Exercise: at which biaxial strain in the (0001) plane does the volume per atom of TaNb2N3 (P-6m2) reach 10.78 Å³, within 0.02 Å³? Calculations with PBEsol in VASP 6.6.1 answer this. Runs are possible only at 0, +0.75, +1.5 and +2.25 %.

We begin at 0 % and obtain 10.65 Å³. The value is too low. We know that stretching a crystal usually gives it more volume, so +1.5 % is the setting to try, and it yields 10.91 Å³.

Drawing a straight line through the last two points puts the target near +0.75 %. We run the nearest setting, +0.75 %, and get 10.78 Å³. The result meets the target 10.78 Å³ within the tolerance, so no further run is needed.